## Searching films with (110) faces that contain carbon for a crystal with a given electron affinity

We search 10 films with (110) faces that contain carbon for one with an electron affinity of 3.059 eV, within 0.100 eV, and calculate the electron affinity with PBEsol in GPAW 26.7.0 for one candidate at a time.

For each candidate, the band gap is already known from earlier calculations:

| candidate | crystal structure | film | band gap (eV) |
|---|---|---|---|
| HfC(110) | zinc blende | 14.1 Å | 0.151 |
| SiC(110) | zinc blende | 10.8 Å, H-capped | 1.678 |
| Si3GeC2(110) | C222_1 | 13.6 Å | 0.522 |
| CdCN2(110) | I-42d | 3.4 Å | 2.518 |
| SiCO4(110) | C222_1 | 4.4 Å | 6.236 |
| TiC(110) | zinc blende | 6.7 Å | 0.349 |
| C(110) | diamond | 18.9 Å, H-capped | 1.986 |
| NaC(110) | I4_1/acd | 9.5 Å | 3.256 |
| BPC2(110) | – | 11 Å, B at the surface | 0.372 |
| BC2N(110) | P222_1 | 10.2 Å | 0.281 |

Among films with (110) faces that contain carbon, a larger band gap mostly goes with a smaller electron affinity, according to earlier results. The search uses this to pick candidates.

The search begins with CdCN2(110). Its electron affinity is 2.950 eV.

Too low. We therefore turn to C(110), whose band gap is smaller at 1.986 eV, and obtain 0.958 eV.

The result for C(110) moves away from the target, against the rule of thumb, so band gap does not decide everything. We continue the search. We are below the target and move to a smaller band gap: HfC(110), at 0.151 eV, yields 3.017 eV.

This is the crystal in question, and the search ends after three runs.